Finding a target Fermi velocity among crystals of space group P3m1

Using MS2 in VASP, we calculate the Fermi velocity of candidates from a set of 10 crystals of space group P3m1, one at a time, until one lies within 0.200 ×10⁵ m/s of 10.519 ×10⁵ m/s. We did not relax the structures with the same method. They had already been relaxed with PBEsol.

The following table gives the known mean atomic mass for each candidate.

| candidate | mean atomic mass (u) |
|---|---|
| AlCuO2 | 30.63 |
| MnWSeS | 87.45 |
| Ni2NCl | 41.71 |
| TaNbCN | 74.97 |
| MnMoSeS | 65.48 |
| InCuAu2 | 143.08 |
| InCoAu2 | 141.92 |
| InAgAu2 | 154.16 |
| MnCrSeS | 54.49 |
| InBSb2 | 92.29 |

Among crystals of space group P3m1, a higher mean atomic mass mostly goes with a higher Fermi velocity, according to earlier results. That helps us decide which candidate to try.

The first candidate is AlCuO2, and its Fermi velocity comes out as 1.136 ×10⁵ m/s. To bring the result up, we choose InCuAu2, whose mean atomic mass of 143.08 u is higher. Its result is 8.798 ×10⁵ m/s. The value is below the target, so we go to a higher mean atomic mass. InAgAu2, with 154.16 u, gives 10.479 ×10⁵ m/s. With this result, the crystal we were after has been found.